Among 11 crystals that contain tantalum, one with a mean nearest-neighbour distance of 2.257 Å ± 0.020 Å is sought. Each candidate is calculated in turn, using RPBE in SIESTA 5.4.2.

The mean atomic mass of each candidate is already known:

| candidate | mean atomic mass (u) |
|---|---|
| ZrTa (Cmmm) | 136 |
| Ta3AlSi2C5 (Cm) | 62 |
| HfTaC (R3m) | 124 |
| Ba2TaAlO6 (Fm-3m) | 58 |
| TaNbC (R3m) | 95 |
| TaNbMo (I4mm) | 123 |
| TaN (WC type) | 97 |
| TaAl3 (I4/mmm) | 65 |
| TaNbC (P3m1) | 95 |
| Hf2Ta3C5 (R-3m) | 96 |
| TaMn2 (P6_3/mmc) | 97 |

The choice relies on earlier results for crystals that contain tantalum: where the mean atomic mass is higher, the mean nearest-neighbour distance is mostly larger.

Candidate 1, Ta3AlSi2C5: mean nearest-neighbour distance 1.982 Å. That is too low. Next comes a crystal with a higher mean atomic mass: TaNbC (R3m), at 95 u. It gives 2.193 Å. Below target. TaN, whose mean atomic mass is higher at 97 u, gives 2.247 Å. With a target of 2.257 Å, this crystal meets the criterion, and no further crystals are needed.